We searched 10 crystals that contain gallium for one with a bulk modulus of 157 GPa (within 5 GPa). Candidates were calculated one after another with PET-OMAD-S in UPET.

From earlier calculations we had the following values of formation energy for the candidates.

| candidate | structure | formation energy (eV/atom) |
|---|---|---|
| Ga3SbAsP | Imm2 | −0.24 |
| Al2Ga3InP6 | P1 | −0.41 |
| Al3Ga2In2Sb7 | I-4m2 | −0.10 |
| Sc4GaInN6 | Cm | −1.36 |
| Ga4InAs2P3 | Cm | −0.32 |
| Al5GaAs2N4 | P3m1 | −0.66 |
| Ga3AlN4 | Pm | −0.83 |
| Al2Ga2InP5 | Imm2 | −0.42 |
| Ga5BP2N4 | P3m1 | −0.41 |
| AlGa2InP4 | P-42m | −0.38 |

Earlier results had shown that, for crystals that contain gallium, the formation energy and bulk modulus mostly move in opposite directions, a higher formation energy going with a lower bulk modulus. This informed the choice. First calculated was Ga4InAs2P3, with a bulk modulus of 69 GPa. Too low. The next candidate, Ga3AlN4, had a lower formation energy of −0.83 eV/atom and came out at 187 GPa. Joining the last two results by a straight line gave a formation energy of about −0.70 eV/atom. We took Al5GaAs2N4, the nearest remaining candidate at −0.66 eV/atom, and got 122 GPa. Between −0.83 eV/atom and −0.66 eV/atom was where the formation energy of the wanted crystal should have been, according to the search rule and the results collected. When the search ended, no candidate left untried had a formation energy in that range. The result nearest to it came from Ga3AlN4, at 187 GPa.